This section looks for the biaxial strain in the (0001) plane at which AlGaSbAs (P3m1) has a minimum direct gap of 0.389 eV. A deviation of 0.010 eV is allowed. The calculations use LDA in Quantum ESPRESSO. The calculations can only be done at -2, -1, 0 and +1 %.

The search begins at 0 %. Here the result is 0.290 eV. So far the value is too low. A single run cannot show the direction. The next run is at -2 %. It gives 0.413 eV. The target lies between the results at -2 % and 0 %. So the next run is at -1 %, between them. It gives 0.361 eV. The settings -2 % and -1 % are neighbours. The target of 0.389 eV lies between their results. Neither result is within the tolerance. The closest one is -2 %, with 0.413 eV. A straight line between the two results reaches the target at about -1.5 %.

The table below lists all runs described above, in the order they were made.

| strain (%) | minimum direct gap (eV) |
|---|---|
| 0 | 0.290 |
| -2 | 0.413 |
| -1 | 0.361 |